**A prescribed volume per atom for Ag (fcc) and the uniaxial strain along z required to reach it**

It is asked at which uniaxial strain along z the volume per atom of Ag (fcc) reaches 16.78 Å³, within 0.03 Å³. The question is answered by calculations with r2SCAN in the unnamed code. The settings open to calculation are restricted to -3, -2.5, -2, -1.5, -1, -0.5 and 0 %.

The first run, at −1 %, gives 17.11 Å³.

Because the current result is too high and stretching a crystal usually gives it more volume, the search proceeds to −1.5 %. The value found there is 17.03 Å³.

A linear estimate from the last two runs places the target at about −3.06 %. The run is therefore made at −3 %, the nearest available setting, and yields 16.77 Å³.

With this result the target of 16.78 Å³ is reached within the tolerance, and the search is ended.

The runs described above are listed in the table below in the order in which they were carried out.

| strain (%) | volume per atom (Å³) |
|---|---|
| −1 | 17.11 |
| −1.5 | 17.03 |
| −3 | 16.77 |